Target: an effective hole mass of 2.562 mₑ (tolerance 0.040 mₑ) for CuSnH12N2O6 (P-1), to be reached by adjusting the biaxial strain in the (100) plane. Method MS2, code GPAW. Before these calculations, all structures were relaxed with r2SCAN+D3(BJ). The available settings are -3, -1.5, 0 and +1.5 %, and runs at any other setting are not possible.

A first calculation at 0 % yields 2.671 mₑ. Since one run cannot show the direction, and the value is above the target, the next run is at -1.5 %. It yields 2.475 mₑ. Result: no setting within tolerance. Best available is -1.5 % at 2.475 mₑ. The target of 2.562 mₑ falls between -1.5 % and 0 %, and a linear fit between them gives about -0.8 %.